# A search among crystals that contain sulfur for a chosen volume per atom

I searched 11 crystals that contain sulfur for a volume per atom of 15.40 Å³, allowing 0.60 Å³. The calculations were made with PBE in VASP, one candidate after another.

The known values of mean atomic mass for the candidates are these:

| candidate | structure | mean atomic mass (u) |
|---|---|---|
| MgCd2SeS2 | P-4m2 | 65.4 |
| BiS7 | P4/m | 54.2 |
| SbS2 | R-3m | 62.0 |
| Ti3S2 | R-3m | 41.5 |
| ReMoS4 | I422 | 68.4 |
| Hg2S3 | P-3m1 | 99.5 |
| Ga2PdS2 | R-3m | 62.0 |
| SbTeS | P4/mmm | 93.8 |
| Cs3Ge2S3 | Pm-3m | 80.0 |
| Ti2SeS | P6_3/mmc | 51.7 |
| Mg2SO | R-3m | 24.2 |

In earlier results for crystals that contain sulfur, the mean atomic masses and volumes per atom mostly rise together, a higher mean atomic mass going with a larger volume per atom. I used this when choosing among the candidates.

The first candidate was Ga2PdS2, for which the volume per atom came out as 21.95 Å³.

Since this exceeds the target, I turned to a crystal with a lower mean atomic mass, namely Ti3S2 (41.5 u), and obtained 15.95 Å³.

The search can stop here, as this crystal matches the target value, 15.40 Å³.